We search among 9 crystals that contain gold for one with an effective electron mass of 0.17 mₑ. A difference of 0.01 mₑ is allowed. Each candidate is calculated in turn with HSE06 in VASP 6.6.1. For each candidate, earlier calculations provide the band gap. The following table collects them.

```
candidate    structure  band gap (eV)
AgAu2PSe4        I-42m            0.4
AlAu2BSe4          I-4            1.3
Mg2GaAuS4        I-42m            2.5
Ga2Au2TeS3          C2            1.6
AlAuSeS     I2_12_12_1            1.7
AlAuS2            R-3m            2.5
ScAuO2            R-3m            3.0
GaAuS2            R-3m            1.6
Al2CuAuS4          I-4            2.5
```

Earlier results hold a useful hint for crystals that contain gold. Those with a larger band gap tend to have a larger effective electron mass. So the band gap guides the search. The first candidate is AlAu2BSe4. Its effective electron mass comes out as 0.12 mₑ. Too low. We need a larger band gap, so we take AlAuSeS (1.7 eV). It gives 0.17 mₑ. It is within the tolerance, so the search ends with this crystal.